Our question is this: which biaxial strain in its plane brings the work function of ReMoS4 (single layer) to 4.498 eV, to within 0.005 eV? To find out, we run calculations with PBE in the unnamed plane-wave code. For this question, the runs are limited to -1.6, -0.8, 0, +0.8 and +1.6 %. Other settings cannot be computed here.

The calculation at -0.8 % comes first and gives 4.511 eV. This value is above the target. With only one run, we cannot yet tell which direction helps, so we try -1.6 % next and get 4.512 eV. Since the value moved away from the target, the next run is at 0 % instead, on the other side. It gives 4.498 eV. This falls within the tolerance, so the search is finished.

The runs described so far are gathered in the table below, from first to last.

```json
[
  {"strain (%)": -0.8, "work function (eV)": 4.511},
  {"strain (%)": -1.6, "work function (eV)": 4.512},
  {"strain (%)": 0, "work function (eV)": 4.498}
]
```